We have 13 crystals of space group Cm. We want one with a maximum zone-centre phonon frequency without LO shift of 285 cm⁻¹, give or take 20 cm⁻¹. Each candidate is calculated in turn, using PET-OMAD-S in UPET.

We already know the mean atomic mass for every candidate. Here it is:

| candidate | mean atomic mass (u) |
|---|---|
| Al6SbAs3P2 | 47.53 |
| TaMoSi2Ge2 | 79.72 |
| Ga3B3Sb4As2 | 73.21 |
| Si3Ge5Sn2 | 68.48 |
| ZrSi2Ge2C | 50.78 |
| Ti3Mo3Ge5 | 72.24 |
| MgHgS2 | 72.25 |
| GaInSb2 | 107.02 |
| Sc3Al2InN6 | 32.31 |
| Zr3HfC2N2 | 63.02 |
| Ga3In3Sb5N | 98.04 |
| In4Sb3P | 106.94 |
| TiSn3Se4S4 | 70.68 |

Among crystals of space group Cm, a higher mean atomic mass mostly goes with a lower maximum zone-centre phonon frequency without LO shift. This guides our choice.

1. Candidate one is MgHgS2, with a result of 347 cm⁻¹.
2. Above the target, so the next candidate should have a higher mean atomic mass. TaMoSi2Ge2, at 79.72 u, gives 351 cm⁻¹.
3. The result for TaMoSi2Ge2 moved away from the target. This goes against the rule of thumb. So the mean atomic mass is not all that counts. We carry on. Since the value exceeds the target, the next candidate should have a higher mean atomic mass. This is Ga3In3Sb5N, at 98.04 u, which yields 538 cm⁻¹.
4. Against expectation, Ga3In3Sb5N moved us away from the target. The mean atomic mass does not settle everything. We continue the search. Since the value exceeds the target, the next candidate should have a higher mean atomic mass. This is GaInSb2, at 107.02 u, which yields 205 cm⁻¹.
5. From a straight line through the last two results, we expect the target near a mean atomic mass of 104.86 u. Among those left, In4Sb3P is nearest, with 106.94 u. There we get 279 cm⁻¹.

That is our crystal. In total we made five runs.